This search examines 11 crystals that contain zinc for a volume per atom of 8.3 Å³, with a tolerance of 0.7 Å³. Each candidate is calculated individually with PBE, using the unnamed code. For all candidates, the mean atomic mass is available in advance, as shown below.

```
candidate,structure,mean atomic mass (u)
TaZn2B3,Pmmm,57
MgZn3Te4,P-4m2,91
Zn2BeTe3,P6_3mc,87
Zn2CdO3,P4mm,49
Y2Zn,P4_2/nmc,81
ZnBe2N2,I4/mmm,22
Zn4W,P4/mmm,89
ZnC4,P6/mmm,23
CsZn2,P6/mmm,88
Zn2Cd3O5,C2,55
ZnGeP2,chalcopyrite,50
```

For crystals that contain zinc, earlier results indicate that the volume per atom is mostly larger where the mean atomic mass is higher. This trend is used to choose the next candidate.

The search begins with TaZn2B3, which gives 16.6 Å³. As the result exceeds the target, the next candidate should have a lower mean atomic mass. ZnC4, at 23 u, is chosen and yields 12.3 Å³. Since the result is too high, the search moves to a lower mean atomic mass. The candidate ZnBe2N2, whose mean atomic mass is 22 u, gives 8.6 Å³. It is thus the crystal that was sought, and the search ends here.